At which biaxial strain in its plane does the electron affinity of WMoS4 (single layer) reach 4.515 eV? A deviation of 0.020 eV is allowed. The runs use LDA in VASP. The settings at which a calculation may be performed are restricted to 0, +0.75, +1.5 and +2.25 %.

At 0 %, the first run yields 4.189 eV. The first run used a setting at one end of the range. Its result was too low. Only settings on one side remain. The next run uses +0.75 %. It gives 4.290 eV. A straight line through the last two runs reaches the target at about +2.42 %. The nearest available setting is +2.25 %. It gives 4.527 eV. The target is met within the tolerance. That ends the search after three runs.